Setting the volume per atom of In2PI (P3m1) by pressure

Target: a volume per atom of 26.16 Å³ for In2PI (P3m1), tolerance 0.20 Å³. Variable: pressure. Calculations: PBE+D3(BJ) in VASP. The set of permitted settings is 0, 1.5, 3, 4.5 and 6 GPa. Runs outside this set are not possible.

Starting at 1.5 GPa, the calculation gives 27.24 Å³. Pressure lowers the volume per atom. With the value too high, this points to 4.5 GPa as the next setting. Result: 25.39 Å³.

By a linear estimate, the target lies at about 3.3 GPa. Running at the nearest available setting, 3 GPa, gives 26.20 Å³. The result meets the target of 26.16 Å³ within tolerance. The search ends after three runs.